Problem: which of 10 crystals that contain tin has a volume per atom of 12.601 Å³ within 0.600 Å³? The volume per atom is calculated one candidate at a time with PBE in Quantum ESPRESSO 7.5. The mean atomic mass of each candidate, known beforehand, is given in the table.

| candidate | structure | mean atomic mass (u) |
|---|---|---|
| Sn2TeSe | P-6m2 | 111 |
| TaSn2BiO6 | Fm-3m | 72 |
| CdSn2S3 | P-3m1 | 74 |
| AuSn2 | fluorite | 145 |
| Hf2SiSnO8 | I-4m2 | 53 |
| LiAgSnSbAs | Pmm2 | 86 |
| TiSnO4 | I-4m2 | 38 |
| CdSnTeS | P4/mmm | 98 |
| CuAgAu2Sn2 | Immm | 134 |
| Mg2SiSn2O8 | C2/m | 34 |

In earlier results for crystals that contain tin, the volume per atom mostly rises with the mean atomic mass: a higher mean atomic mass goes with a larger volume per atom. The candidates are chosen accordingly.

Starting with AuSn2, the calculated volume per atom is 26.258 Å³. The result exceeds the target. The next candidate has a lower mean atomic mass: TaSn2BiO6 (72 u), giving 15.720 Å³. A straight line through the last two results puts the target at a mean atomic mass of about 50 u. Of the crystals left, Hf2SiSnO8 comes nearest, with 53 u, and gives 12.264 Å³. The tolerance is met, and this crystal is the one looked for. The search took three runs.